For Zn5CdSe3S3 (Cm), I need the share of S replaced by Te that brings the lattice parameter c to 7.189 Å, within 0.020 Å. The runs use LDA in VASP 6.6.1. I have no settings other than 0, 33.3, 66.7 and 100 % to work with.

I begin with 66.7 % and get 7.038 Å. Below the target. To find the direction, I add a run at 0 %. It gives 6.756 Å. The last step moved away from the target. So I try 100 %, on the other side. Result: 7.177 Å. This result is within the tolerance, so no further runs are needed.